Using PBE in CP2K 2026.2, we determine at which pressure the volume per atom of Ti2NiMo3 (Cm) comes to 14.868 Å³, within 0.020 Å³. The runs were limited to 0, 1.5, 3 and 6 GPa, and any answer has to be chosen from among these settings.

The first run, at 3 GPa, gives 15.095 Å³. The value so far is too high. Since pressure lowers the volume per atom, the next setting to try is 6 GPa, which gives 14.873 Å³. At 6 GPa the result, 14.873 Å³, lies close enough to 14.868 Å³, and the search ends after two runs.